The search covers 11 crystals that contain zirconium, looking for a minimum direct gap of 1.84 eV within 0.09 eV. I calculated the minimum direct gap for one candidate at a time, with PBEsol in SIESTA.

We already have the mean nearest-neighbour distance of each candidate from previous calculations. They are:

```
candidate      structure  mean nearest-neighbour distance (Å)
ZrSn2PbO6         P4/mmm                                 2.25
ZrTiO4              P2/c                                 1.95
Li2MgZrO4          I-4m2                                 2.10
ZrSO              P4/nmm                                 2.36
ZrHf2GeO8           C2/m                                 2.05
Zr3Si2O10           C2/m                                 1.82
ZrO2              P2_1/c                                 2.09
Zr3TiO8            I-42m                                 1.98
Zr2Pb3O7          I4/mmm                                 2.20
Ba4ZrTiSn2O12     I4/mmm                                 2.20
ZrSi2GeO8           P3m1                                 1.69
```

A helpful pattern from earlier work on crystals that contain zirconium is that those with a larger mean nearest-neighbour distance mostly have a smaller minimum direct gap. We can use that to decide which candidate to try. Starting with Zr3Si2O10, the calculated minimum direct gap is 2.97 eV. The result is above the target. I therefore moved to a crystal with a larger mean nearest-neighbour distance, namely ZrHf2GeO8 (2.05 Å), which gives 1.81 eV. This crystal is the answer, since its result is within the tolerance of the target.